# Screening crystals of space group P2_1 for a target net spin moment per atom

Using PBE in VASP 6.6.1, we look for a crystal with a net spin moment per atom of 0.858 μB, within 0.030 μB, among 12 crystals of space group P2_1. The candidates are calculated one by one. Earlier calculations give the volume per atom of each candidate, listed in the table below.

```
candidate   volume per atom (Å³)
LiFeP2O7                   12.30
Co2Si5P7                   15.50
MnPtSiGe                   14.34
MnCoSi11Ge                 15.14
Fe3Ni3B2                    9.63
CrCoGe2                    13.08
HfVO4                      11.40
Cr3Ni3B2                    9.90
Fe3Co2NiB2                  9.61
CoRuSn2                    16.92
NiGe3P3                    17.67
MnMoGe2                    14.89
```

We pick candidates with one trend in mind. In earlier results for crystals of space group P2_1, a larger volume per atom mostly came with a smaller net spin moment per atom.

The first candidate is MnPtSiGe, and its net spin moment per atom comes out as 0.349 μB.

Too low. Next is Cr3Ni3B2, whose volume per atom is smaller, at 9.90 Å³. Its result is 0.270 μB.

With Cr3Ni3B2, the result moved the wrong way. The rule of thumb does not always hold, so other things besides the volume per atom matter. The search continues. Since we are below the target, we move to a smaller volume per atom and try Fe3Co2NiB2, with a volume per atom of 9.61 Å³. This gives 1.146 μB.

Too high. Next is Fe3Ni3B2, whose volume per atom is larger, at 9.63 Å³. Its result is 0.873 μB.

This lies within the tolerance of the target, so we have found our crystal.